Reaching a set density in W5Mo2N7 (P-6m2) by changing the strain along [0001] under uniaxial stress

For W5Mo2N7 (P-6m2), which strain along [0001] under uniaxial stress brings the density to 14.246 g/cm³, within 0.010 g/cm³? We calculate it with PBEsol, using VASP. Any run has to use one of -2, -1, 0, +1 and +2 %. Settings in between are not available.

Run one, at -1 %: 14.298 g/cm³. The value so far is too high. Since stretching a crystal usually lowers its density, the next setting to try is 0 %, and it gives 14.247 g/cm³. That is within the tolerance, so the search stops here.